### Screening crystals of the NiAs type for a given mean nearest-neighbour distance

A mean nearest-neighbour distance of 2.64 Å, within 0.03 Å, is sought among 12 crystals of the NiAs type. Candidates are calculated one after another with LAK in VASP 6.6.1.

Each candidate's mean atomic mass is known beforehand, as listed below.

| candidate | mean atomic mass (u) |
|---|---|
| GeTe | 100 |
| MoAs | 85 |
| SiSn | 73 |
| NbN | 53 |
| MoN | 55 |
| AlAs | 51 |
| ZrSe | 85 |
| GeSn | 96 |
| TaC | 96 |
| MoP | 63 |
| CuSn | 91 |
| ZrN | 53 |

The search was guided by earlier results for crystals of the NiAs type. In these, the mean nearest-neighbour distance is mostly larger where the mean atomic mass is higher. The first candidate is MoAs. Its mean nearest-neighbour distance is 2.58 Å. The result is below the target. So the next candidate has a higher mean atomic mass: CuSn, at 91 u. It gives 2.66 Å. This crystal is the one sought. The search needed two runs in total.